The aim is a crystal among 14 crystals of space group Fm-3m that contain oxygen whose mean nearest-neighbour distance is 1.97 Å, within 0.01 Å. The mean nearest-neighbour distance is obtained with LDA in the unnamed plane-wave code for one candidate after another. Below, each candidate is listed with its known mean atomic mass.

```
candidate  mean atomic mass (u)
BaLaFe2O6                    48
Gd2MnRuO6                    57
BaSrNb2O6                    51
MnCu6O8                      38
BaLaTi2O6                    47
La2TiMnO6                    48
YNbCd2O6                     50
Ba2YNbO6                     55
MnNi6O8                      36
Ba2HfTiO6                    60
YNbPb2O6                     69
La2MnCoO6                    49
Y2MnRuO6                     43
MnZn6O8                      38
```

Among crystals of space group Fm-3m that contain oxygen, a higher mean atomic mass has mostly gone with a larger mean nearest-neighbour distance in earlier results. The search uses this to pick the next candidate. For Ba2HfTiO6, the first candidate, the mean nearest-neighbour distance comes out as 2.15 Å. Too high, so the search moves to a lower mean atomic mass. MnCu6O8, with 38 u, gives 1.97 Å. The search ends with this crystal, which meets the target of 1.97 Å after two runs.